Band gap across crystals that contain silicon and the search for a target value

Among 11 crystals that contain silicon, I looked for one with a band gap of 1.0 eV to within 0.2 eV. The calculations were done with PBE+D3(BJ) in VASP 6.6.1, one candidate at a time. For every candidate the mean atomic mass is already available, as shown in the following table.

```
candidate           mean atomic mass (u)
SiPbCS (R3m)                       69.84
ZnCu2SiSe4 (P-3m1)                 67.06
SiPBr (Ima2)                       46.32
Si3Sb2O9 (P6_3/m)                  33.70
ZrSiGe2O8 (Pmm2)                   32.71
Zn4SiGe2SnN8 (P1)                  41.60
SiS2 (P2_1/c)                      30.74
MgSiN2 (Pna2_1)                    20.10
MgAlSi (P4/nmm)                    26.46
SiSn3Te8 (P-3m1)                  117.08
SiSn3Se6S2 (P-3m1)                 76.85
```

What helps here is that, for crystals that contain silicon, earlier results show a higher mean atomic mass mostly going with a smaller band gap. I picked candidates on that basis. Starting with MgSiN2, the result was 4.2 eV. Since the result is above the target, I moved to a higher mean atomic mass and took SiSn3Se6S2 (76.85 u), which gave 0.3 eV. From the two latest results, a straight line suggests a mean atomic mass of roughly 66.66 u. Among the remaining candidates, ZnCu2SiSe4 is closest with 67.06 u. Its result was 0.0 eV. Against the rule of thumb, ZnCu2SiSe4 took the result further from the target. So the mean atomic mass is only part of the picture, and the search continues. Since the result is below the target, I moved to a lower mean atomic mass and took SiPBr (46.32 u), which gave 1.0 eV. That matches the target of 1.0 eV within the tolerance, so this is the crystal I was looking for. It took four runs to find it.